Which of 11 crystals of two elements has an effective electron mass of 0.161 mₑ, within 0.020 mₑ? We calculate the effective electron mass one candidate at a time with TASK in VASP 6.6.1. All crystal structures had been relaxed with HSE06 prior to these calculations. From earlier calculations, the candidates have the following band gaps:

```
candidate,band gap (eV)
MgSe (wurtzite),5.1
PbTe (rock salt),1.7
ZnO (rock salt),2.4
GaAs (wurtzite),1.5
BeSe (zinc blende),3.9
SiC (P6_3mc),3.0
CdP2 (Pna2_1),2.2
CdS (zinc blende),2.6
HfS2 (Pca2_1),2.0
Sn3N4 (P6_3/m),1.3
Nb2O5 (C2/m),3.3
```

Guided by earlier results, in which crystals of two elements with a larger band gap mostly show a larger effective electron mass, the search proceeds accordingly.

For Nb2O5, the first candidate, the effective electron mass is 0.677 mₑ. The result exceeds the target. Next is Sn3N4, with a smaller band gap of 1.3 eV, which yields 0.150 mₑ. This crystal is the one sought, and the search ends.